We search 10 crystals that contain germanium for an effective electron mass of 0.8 mₑ, within 0.1 mₑ. The calculations use rev-vdW-DF2 in CP2K. One candidate is done at a time. The crystal structures were relaxed beforehand with a different method, PBE.

The table lists the minimum direct gap of each candidate. The values come from earlier calculations.

```
candidate  structure  minimum direct gap (eV)
Si4GeC5          R3m                     3.29
Ge3N4          I-43d                     1.63
Ge3SnO8         C2/m                     0.91
TiGe3O8         C2/m                     1.91
ZnGeN2        Pna2_1                     1.70
Al2SiGeO7         Cm                     3.39
SiGe3O8         C2/m                     1.85
Si3GeO8        P-4m2                     4.60
HfGe3O8         C2/m                     1.64
MgGe2PbN4         Cm                     1.32
```

In crystals that contain germanium, the effective electron mass is mostly larger where the minimum direct gap is larger. Earlier results show this, and we use it to choose.

First candidate: Al2SiGeO7, giving 0.4 mₑ. The result is below the target. So the next pick is Si3GeO8, with a larger minimum direct gap of 4.60 eV. It gives 0.7 mₑ. This crystal matches the target 0.8 mₑ. The search stops after two runs.